Finding a match in maximum zone-centre phonon frequency without LO shift among crystals of space group F-43m

The question is which of 10 crystals of space group F-43m has a maximum zone-centre phonon frequency without LO shift of 261.14 cm⁻¹, within 30.00 cm⁻¹. I calculated the maximum zone-centre phonon frequency without LO shift with PBE in the unnamed plane-wave code, one candidate at a time.

The table below lists the mean nearest-neighbour distance of each candidate, as known from earlier calculations.

```
candidate	mean nearest-neighbour distance (Å)
BaSrHfTiO6	2.18
CoW2Si	2.63
NbTeS	2.60
Cr4AlCuS8	2.32
HfSiO4	1.68
LiTiPbH6	1.93
Na2CdSi	3.02
In2NiAg	2.90
Cr4AlCuTe8	2.66
ZrSiO4	1.69
```

For crystals of space group F-43m, earlier results suggest that those with a larger mean nearest-neighbour distance mostly have a lower maximum zone-centre phonon frequency without LO shift. That helps narrow down which candidate to try.

First up: HfSiO4, with a maximum zone-centre phonon frequency without LO shift of 1046.00 cm⁻¹. That's too high, so next is a crystal with a larger mean nearest-neighbour distance: Cr4AlCuS8, at 2.32 Å. It gives 398.01 cm⁻¹. Drawing a straight line through the previous two points, the target should be near a mean nearest-neighbour distance of 2.46 Å. The nearest remaining candidate is NbTeS, at 2.60 Å, which gives 377.11 cm⁻¹. That's above the target. Next is CoW2Si, whose mean nearest-neighbour distance is larger at 2.63 Å, and it gives 259.14 cm⁻¹. This crystal fits 261.14 cm⁻¹, which means the search is over after four runs.